### A target Debye temperature among crystals that contain cobalt

The question: which of 16 crystals that contain cobalt has a Debye temperature of 489.7 K, within 10.0 K? We calculate the Debye temperature with PBEsol in the unnamed code, one candidate at a time.

The table lists the volume per atom of each candidate, as known from earlier calculations.

| candidate | structure | volume per atom (Å³) |
|---|---|---|
| Ti2Co3Ir3 | R-3m | 12.76 |
| AlCo2Ag | P4/mmm | 12.56 |
| Ga2CoNi | P4mm | 11.67 |
| CoSnPb | Ima2 | 18.95 |
| Fe2CoGe | F-43m | 11.16 |
| CoNi2Mo2Si4 | P3m1 | 13.73 |
| Co3Ge2 | P-6m2 | 12.46 |
| Co2RuMo | P4/mmm | 12.05 |
| In2Co | P4/mmm | 18.83 |
| KCoF3 | cubic perovskite | 13.10 |
| In4CoPd | P4/mmm | 20.17 |
| AlCoCu | I4mm | 11.52 |
| Co2SiGe | P2_1 | 11.23 |
| CoRuSi4 | C2/m | 13.41 |
| CoNiPt4 | P4/mmm | 13.63 |
| LiScCo4Se8 | F-43m | 18.86 |

Earlier results give a guide for crystals that contain cobalt: when the volume per atom is larger, the Debye temperature is mostly lower.

1. First up is KCoF3, with a Debye temperature of 399.2 K.
2. That is too low, so next we take a crystal with a smaller volume per atom: Co2SiGe, whose volume per atom is 11.23 Å³. It gives 534.5 K.
3. A straight line through the last two results puts the target at a volume per atom of about 11.85 Å³. Of those left, Ga2CoNi comes nearest (11.67 Å³), and it gives 368.2 K.
4. Below the target, so we choose AlCoCu, whose volume per atom of 11.52 Å³ is smaller, and obtain 494.5 K.

That matches 489.7 K within the tolerance, so this crystal is our answer.